Goal: a band gap of 1.45 eV for Cd2SeS (P3m1), within 0.01 eV, by choosing the pressure. Method: G0W0@PBEsol, run in VASP 6.6.1. These calculations use structures that were relaxed with PBEsol. Runs are available only at 0, 0.5, 1, 1.5 and 2 GPa.

We begin at 0 GPa. The result is 1.38 eV.

The search starts at the edge of the range of settings. That first value is already too low. So every remaining candidate lies on one side. Next comes 0.5 GPa. The result is 1.41 eV.

A linear estimate from the last two runs points to about 1.17 GPa. The closest setting we can use is 1 GPa. The result there is 1.43 eV.

Fitting a straight line to the last two runs gives about 1.50 GPa. So the next run is at 1.5 GPa. It gives 1.45 eV.

That result is close enough to the target of 1.45 eV. The search stops here.